This section identifies which of 16 crystals that contain indium has a band gap of 0.401 eV, within 0.070 eV. The band gap is calculated for one candidate at a time with PBE in CP2K. Already known for all candidates is the mean atomic mass, shown in the table below.

```
candidate       structure  mean atomic mass (u)
YGa2InN4            P-42m                 49.90
Al3In2Sb2As3           Cm                 77.89
InAgPCl             P-6m2                 72.28
ScGa2InN4             R3m                 44.41
YInPb2Te5            P2_1                139.57
Al2In3N5              R3m                 46.85
LiInSe2            I4/mcm                 69.93
ScInCu2O4            C2/m                 43.86
Al2GaInN4           P-4m2                 36.82
In4SbAsP2             R3m                 89.74
InNiPd2             F-43m                 96.59
ScInO3                R3c                 41.55
InAs          zinc blende                 94.87
LaInPtSi2            Pmm2                101.00
Al3In4As4P3           R3m                 66.63
Al5In3As2P6            C2                 50.94
```

For crystals that contain indium, previous results show a smaller band gap in most cases where the mean atomic mass is higher. This relation directs the search.

1. For the first candidate, InAs, the calculation gives 0.000 eV.
2. The value lies below the target. The search therefore moves to Al3In2Sb2As3, with a lower mean atomic mass of 77.89 u, and obtains 0.393 eV.

This crystal is therefore the one sought, and the search ends.